**Setting the density of MnCo2Pb (Heusler) by varying the share of Pb replaced by Sb**

The aim here is to find the share of Pb replaced by Sb at which the density of MnCo2Pb (Heusler) comes to 11.06 g/cm³, within 0.10 g/cm³. Each step is a PBEsol calculation run in VASP 6.6.1. Since calculations could be done at 0, 25, 50, 75 and 100 % only, the question must be answered among these values.

The first run, at 75 %, gives 9.97 g/cm³. Too low so far. Since one run alone does not show which way to go, a second one follows at 50 %, yielding 10.54 g/cm³.

Fitting a straight line to the last two runs puts the target at about 27 %. We take 25 %, as close as we can get, and find 11.11 g/cm³. This lies within the tolerance, so 11.06 g/cm³ counts as reached after three runs in total.